Pressure needed for a chosen Debye temperature in C (diamond)

Target: a Debye temperature of 2117 K for C (diamond), within 2 K. Setting: pressure. Method: PET-OMAD-S in UPET 0.3.1. For this, the options are 0, 3, 6, 9 and 12 GPa, with nothing outside that list.

The search opens with a run at 9 GPa. The result is 2138 K. This is too high, and the right direction is not yet known. At 12 GPa, the second run gives 2148 K. The last two runs, joined by a straight line, suggest about 2.7 GPa. At 3 GPa, the nearest setting on offer, the result is 2117 K. This result is within tolerance, and the search is done.